# Which strain along [001] under uniaxial stress gives Fe3Pt (Cu3Au type) the wanted uniaxial stress

Here is how I found the strain along [001] under uniaxial stress at which Fe3Pt (Cu3Au type) has a uniaxial stress of 0.757 GPa, to within 0.100 GPa. All runs were done with PBEsol in VASP 6.6.1. The settings open to us are -2, -1, +1 and +2 %, and no other values can be run.

To begin with I tried -2 %, which gave -1.232 GPa. Since the value was too low and more stretching needs more tensile stress, the sensible next step was -1 %. It gave -0.717 GPa.

A linear estimate from the last two runs gives roughly +1.9 %, and since +2 % is the nearest available setting, I ran that and obtained 1.416 GPa. On a straight line through the previous two points the target falls at about +1.1 %. Taking the nearest setting, +1 %, gave 0.771 GPa. Since this lies within the tolerance, the search was complete after four runs.